### Screening crystals of four elements for a desired effective electron mass

Which of 10 crystals of four elements has an effective electron mass of 0.194 mₑ, within 0.020 mₑ? The effective electron mass is calculated with r2SCAN in VASP 6.6.1, one candidate at a time.

The band gap of every candidate is known from previous calculations and is tabulated as follows.

```json
[
  {"candidate": "LaMgNO", "structure": "P4/mmm", "band gap (eV)": 0.6},
  {"candidate": "HfSi2GeO8", "structure": "P2", "band gap (eV)": 4.5},
  {"candidate": "Al2In3As3P2", "structure": "Cm", "band gap (eV)": 1.4},
  {"candidate": "Si2Sb3AsO14", "structure": "P3", "band gap (eV)": 2.6},
  {"candidate": "Al2Ag2TeSe3", "structure": "C2", "band gap (eV)": 1.7},
  {"candidate": "MgSiSbAs", "structure": "I2_12_12_1", "band gap (eV)": 1.0},
  {"candidate": "CaZr2PbO6", "structure": "Pmm2", "band gap (eV)": 3.8},
  {"candidate": "AlGa2InSb4", "structure": "P-42m", "band gap (eV)": 0.5},
  {"candidate": "AlGa4As4P", "structure": "Imm2", "band gap (eV)": 1.4},
  {"candidate": "LuAl2BiO6", "structure": "P4/mmm", "band gap (eV)": 3.4}
]
```

Previous calculations on crystals of four elements show a tendency for the effective electron mass to be larger when the band gap is larger, and this informs the selection.

Starting with CaZr2PbO6, the result is 0.861 mₑ. Since the result is too high, AlGa2InSb4 is chosen next for its smaller band gap of 0.5 eV. The result is 0.038 mₑ. A linear estimate places the target at a band gap of about 1.1 eV. Among the remaining candidates, MgSiSbAs is nearest with 1.0 eV, and its result is 0.190 mₑ. With the target at 0.194 mₑ, this result is close enough, and the search concludes with this crystal.